# Picking out one of the crystals that contain tellurium by its minimum direct gap

The task is to pick, from 12 crystals that contain tellurium, one with a minimum direct gap of 2.9 eV, allowing 0.1 eV either way. The minimum direct gap of each candidate is calculated with HSE06 in the unnamed code, one at a time. Keep in mind that a different method, r2SCAN, was used to relax the crystal structures before these calculations were done.

To guide the search, we can use the mean atomic mass of each candidate, which is already known and given in the table.

```
candidate            mean atomic mass (u)
MgSn2Pb3Te6 (C2/m)                  137.4
TlAgTe (Pnma)                       146.6
CaTe (NiAs type)                     83.8
Cd6Te3Se2S (P3m1)                   103.9
CdPb2Te2Se (I4/mmm)                 143.5
Mg2Cd3Te5 (R3m)                     102.4
TeO2 (P2_12_12_1)                    53.2
ZnCdTe2 (P3m1)                      108.2
Mg2TeSe (I-42d)                      63.8
Zn2Cd2Te3Se (P3m1)                  102.2
ZnAg2GeTe4 (I-4)                    108.0
TlAgTe (P4/nmm)                     146.6
```

For crystals that contain tellurium, earlier results show that the mean atomic mass and the minimum direct gap mostly move in opposite directions, so that a higher mean atomic mass goes with a smaller minimum direct gap. We used this trend to pick the next candidate.

1. The first candidate is Mg2TeSe, and its minimum direct gap comes out as 3.2 eV.
2. We need to bring the value down, so the next crystal should have a higher mean atomic mass. We pick Zn2Cd2Te3Se (102.2 u) and get 1.1 eV.
3. We need to bring the value up, so the next crystal should have a lower mean atomic mass. We pick CaTe (83.8 u) and get 2.9 eV.

This is the crystal we were looking for, so the search ends here after three runs.